### Setting the mean nearest-neighbour distance of AlWMo2 (Ama2) by adjusting the strain along [001] under uniaxial stress

Using PBEsol in VASP, we look for the strain along [001] under uniaxial stress that brings the mean nearest-neighbour distance of AlWMo2 (Ama2) to 2.531 Å, within 0.001 Å. Any answer must be taken from the settings that can actually be run, which are -2.4, -1.2, 0, +1.2 and +2.4 %.

The search begins with a run at +2.4 %, giving 2.540 Å. The value so far is too high. Since stretching a crystal usually moves its atoms apart, the next run moves to 0 %, which gives 2.536 Å. A linear estimate from the last two runs gives about -3.0 %. The nearest setting we can use is -2.4 %, and it yields 2.522 Å. The linear estimate based on the last two results is about -0.9 %, so the next run is at -1.2 %, the nearest available setting. It gives 2.531 Å. That is within the tolerance, and the search is complete.